A worked search: formation energy across crystals of space group R32

Among 9 crystals of space group R32, we look for a formation energy of −2.563 eV/atom. Anything within 0.100 eV/atom will do. The formation energy comes from PBE calculations in the unnamed plane-wave code, done for one candidate after another. Before we start, here is the mean nearest-neighbour distance of each candidate, taken from earlier calculations.

```
candidate  mean nearest-neighbour distance (Å)
LaTiAl2O6                                 1.97
TaNb2N3                                   2.23
Sr3EuSi8                                  2.67
Zr3Mn3Bi2                                 2.79
LaYGa2O6                                  2.06
Ga3InO6                                   1.98
SrZrTi2O6                                 2.04
YInO3                                     2.20
SrGeSe3                                   2.71
```

Among crystals of space group R32, a larger mean nearest-neighbour distance mostly goes with a higher formation energy. This guides our choice.

We start with Zr3Mn3Bi2. The result is 0.093 eV/atom. Since the value exceeds the target, the next candidate should have a smaller mean nearest-neighbour distance. This is SrZrTi2O6, at 2.04 Å, which yields −2.908 eV/atom. From a straight line through the last two results, we expect the target near a mean nearest-neighbour distance of 2.13 Å. Among those left, LaYGa2O6 is nearest, with 2.06 Å. There we get −2.623 eV/atom. That is our crystal. In total we made three runs.